The question here is simple: which biaxial strain in the (0001) plane gives SiO2 (P3_121) a c-axis lattice thermal conductivity at 300 K of 11.16 W/(m K), to within 0.40 W/(m K)? We answer it step by step with PBEsol calculations in VASP. Runs are possible at -2.4, -1.2, 0, +1.2 and +2.4 %, and at no other settings in between or beyond these.

We begin at 0 %, which gives 7.24 W/(m K). That is too low, and a single run cannot tell us which way to go, so we make a second run at -2.4 %. It gives 11.37 W/(m K). This is within the tolerance, so the search ends here.